Identifying a crystal with a given surface energy among films with (11-20) faces

Objective: one of 11 films with (11-20) faces with a surface energy of 1.141 J/m², to within 0.040 J/m². Method: PBEsol in VASP, one candidate per run.

From earlier calculations, the candidates have the following mean nearest-neighbour distances:

```
candidate	crystal structure	film	mean nearest-neighbour distance (Å)
CrAgTeSe(11-20)	R3m	6.5 Å	2.44
MgZn3O4(11-20)	P3m1	8.1 Å	1.92
AlCu2Ag2(11-20)	R3m	7.0 Å	2.53
VSiC2(11-20)	R3m	7.7 Å	1.85
InNi3Bi(11-20)	P-6m2	6.4 Å	2.52
ZnCd4Te5(11-20)	R3m	6.8 Å	2.72
Al2PN(11-20)	R3m	3.4 Å	1.93
NaSbTeSe(11-20)	R3m	6.3 Å	2.77
MgCdTe2(11-20)	P3m1	4.6 Å	2.74
In5As4P(11-20)	R3m	8.6 Å	2.59
SbAs(11-20)	R3m	18.3 Å	2.66
```

Candidates are ordered using a trend found earlier for films with (11-20) faces, in which a larger mean nearest-neighbour distance mostly goes with a lower surface energy. Starting with MgCdTe2(11-20), the surface energy is 0.270 J/m². The result is too low. Next is a crystal with a smaller mean nearest-neighbour distance: CrAgTeSe(11-20), with 2.44 Å. It gives 0.298 J/m². The value falls short of the target. Al2PN(11-20), whose mean nearest-neighbour distance is smaller at 1.93 Å, is calculated next. It gives 0.526 J/m². The last value lies below the target. Moving to a smaller mean nearest-neighbour distance, VSiC2(11-20) (1.85 Å) is calculated, and 2.323 J/m² is obtained. From a linear fit to the last two results, the target corresponds to a mean nearest-neighbour distance near 1.90 Å. MgZn3O4(11-20), at 1.92 Å, is calculated next: 1.150 J/m². This crystal is therefore identified as the one sought, and no further candidates are examined.